Which of 15 crystals of space group I4/m has a bulk modulus of 138.7 GPa, within 9.0 GPa? The bulk modulus is calculated with PET-OMAD-S in UPET, one candidate at a time. For each candidate, the volume per atom is known from earlier work. The table collects these results.

| candidate | volume per atom (Å³) |
|---|---|
| Cs5Br4Cl | 45.320 |
| Hf5CN4 | 11.540 |
| YIn4N5 | 12.944 |
| Sn4S5 | 23.666 |
| Ti5S4 | 15.927 |
| YAl4N5 | 9.704 |
| Ba2CaWO6 | 14.628 |
| Sc4InN5 | 11.419 |
| HfNb4N5 | 10.759 |
| ZrTi4N5 | 9.846 |
| ScAu4 | 17.170 |
| B2Te5 | 25.446 |
| Nb4CN4 | 11.269 |
| AgW4 | 15.950 |
| Mg5TeS4 | 19.085 |

Earlier work on crystals of space group I4/m shows a trend. A larger volume per atom mostly comes with a lower bulk modulus. The next candidate is chosen with this in mind.

The search begins with Nb4CN4, which gives a bulk modulus of 261.1 GPa.

This is too high. So a crystal with a larger volume per atom is next: Sn4S5, with a volume per atom of 23.666 Å³. It gives 52.1 GPa.

A straight line through the last two results puts the target at a volume per atom of about 18.529 Å³. Of the crystals left, Mg5TeS4 comes nearest, with 19.085 Å³. It gives 65.1 GPa.

This lies below the target. We therefore try Hf5CN4, whose volume per atom is smaller, at 11.540 Å³. Its result is 262.2 GPa.

From the last two results, a linear estimate gives a volume per atom of about 16.268 Å³. Among the remaining crystals, AgW4 is nearest, at 15.950 Å³. The calculation gives 255.0 GPa.

This lies above the target. We therefore try ScAu4, whose volume per atom is larger, at 17.170 Å³. Its result is 141.8 GPa.

This is the crystal that was looked for. The search took six runs.